# Searching crystals of space group Pmna for a target mean nearest-neighbour distance

Which of 10 crystals of space group Pmna has a mean nearest-neighbour distance of 2.85 Å, within 0.02 Å? We calculate the mean nearest-neighbour distance one candidate at a time with PBEsol in the unnamed plane-wave code. The following table gives the known mean atomic mass of each candidate.

| candidate | mean atomic mass (u) |
|---|---|
| In3Ru2Pb | 125.6 |
| Al5CuO8 | 23.3 |
| GeSb | 97.2 |
| Y2MnCo2Ni | 68.2 |
| ZnTe5 | 117.2 |
| Nb2Co2CuAg | 79.2 |
| HgTe5 | 139.8 |
| ZrTiTa2W2 | 144.8 |
| SnSb | 120.2 |
| CdTe5 | 125.1 |

To pick the next candidate, it helps that in earlier results for crystals of space group Pmna, those with a higher mean atomic mass mostly had a larger mean nearest-neighbour distance.

We start with SnSb, which gives a mean nearest-neighbour distance of 3.06 Å.

The result is too high, so the next mean atomic mass should be lower. GeSb has 97.2 u. It gives 2.84 Å.

This is the crystal we were looking for, so the search stops here.